To find at which biaxial strain in the (0001) plane the maximum zone-centre phonon frequency without LO shift of CdHgSeS (R3m) comes to 261 cm⁻¹, within 1 cm⁻¹, we ran calculations with PBEsol in VASP. Calculations can be run only at the following settings: -3, -2, -1 and 0 %.

The search begins at 0 %. The result is 257 cm⁻¹. The starting setting sat at the edge of what is available, and the value it produced is too low. That leaves only settings on one side. Running −2 % next gives 264 cm⁻¹. From the last two runs, a linear estimate places the target near −1.1 %. The run at −1 %, the nearest available setting, gives 261 cm⁻¹. This meets the tolerance, and no further runs are needed.